### Which shear strain between [110] and [001] gives ZnS (zinc blende) the wanted minimum direct gap

Here I determine the shear strain between [110] and [001] at which ZnS (zinc blende) reaches a minimum direct gap of 2.604 eV, within 0.010 eV, by calculation with r2SCAN+D3(BJ)-ATM in the unnamed plane-wave code. I can only carry out calculations at 0, +2.25, +4.5 and +6.75 % and at no other setting.

Starting at 0 %, I get 2.754 eV. Starting from the extreme setting gave a value that is too high, so I move inward to +2.25 %. The result is 2.684 eV. From the last two points, a straight line gives roughly +4.8 %. The closest setting I can use is +4.5 %, and it gives 2.599 eV. This satisfies the tolerance, so no further run is needed.

For reference, here are all the runs described above, in the order they were carried out.

\begin{tabular}{lr}
\hline
strain (\%) & minimum direct gap (eV) \\
\hline
0 & 2.754 \\
2.25 & 2.684 \\
4.5 & 2.599 \\
\hline
\end{tabular}